# Crystals that contain oxygen screened by electronic permittivity

The question was which of 9 crystals that contain oxygen had an electronic permittivity of 6.83, within 0.08. It was answered by PBEsol calculations in the unnamed plane-wave code, one candidate after another. Before these calculations, all structures were relaxed with PBE. Before the search, the band gap of each candidate was already known from earlier calculations:

| candidate | structure | band gap (eV) |
|---|---|---|
| ZrSiO4 | I4_1/amd | 4.54 |
| Ba3Nb2ZnO9 | P-3m1 | 2.88 |
| Ba3CaNb2O9 | P-3m1 | 2.80 |
| PbZrO3 | P4mm | 2.14 |
| ZrTiPb2O6 | I4mm | 2.25 |
| HfTi3O8 | P-4m2 | 2.35 |
| PbTiO3 | P4mm | 1.90 |
| Ba3MgNb2O9 | P-3m1 | 2.79 |
| Zr3HfO8 | P-4m2 | 4.05 |

For crystals that contain oxygen, earlier results indicated that the electronic permittivity is mostly lower where the band gap is larger. This was used to pick candidates. The first candidate was HfTi3O8, with an electronic permittivity of 7.37. The result was above the target, and the next candidate was chosen with a larger band gap. This was Ba3CaNb2O9 (2.80 eV), which gave 4.81. The value fell short of the target, so the search moved to a smaller band gap, taking Ba3MgNb2O9 (2.79 eV). It gave 4.91. The search closed without a result. From the values obtained and the rule that guided the choice of candidates, the band gap sought lay between 2.35 eV and 2.79 eV. Of the candidates still untried, none fell between these limits. Among the crystals computed, HfTi3O8 was closest, at 7.37.